Search over pressure for a given band gap of MgGe2PbN4 (Cm)

The aim is to find the pressure at which the band gap of MgGe2PbN4 (Cm) reaches 1.09 eV, within 0.01 eV. This is determined from PBE calculations in VASP. The available settings are limited to 0, 2, 4 and 8 GPa.

Starting at 0 GPa, the result is 1.26 eV. The first run used the setting at one end of the range. Its value was too high. Only settings on one side are left, so 2 GPa is next. It gives 1.23 eV. The change was in the right direction but too small. A run further on, at 4 GPa, gives 1.18 eV. From a straight line through the two latest points, the target lies at about 7.6 GPa. At 8 GPa, the nearest setting, the result is 1.09 eV. The value falls inside the tolerance, which ends the search.